## On the biaxial strain in the (001) plane required for a target volume per atom in Al2CoCu (Cmme)

The aim is to find the biaxial strain in the (001) plane that brings the volume per atom of Al2CoCu (Cmme) to 12.184 Å³ within 0.040 Å³, using PBEsol calculations performed in SIESTA 5.4.2. The available runs are restricted to the settings -1.5, 0, +1.5 and +3 %.

The initial run is made at +1.5 % and gives 12.492 Å³.

As the current value is too high and stretching a crystal usually gives it more volume, the search moves to −1.5 %. The result there is 11.915 Å³.

A linear estimate from the last two runs places the target near −0.1 %. The closest setting available, 0 %, yields 12.195 Å³.

The result agrees with the target of 12.184 Å³ within the tolerance, so no further run is needed.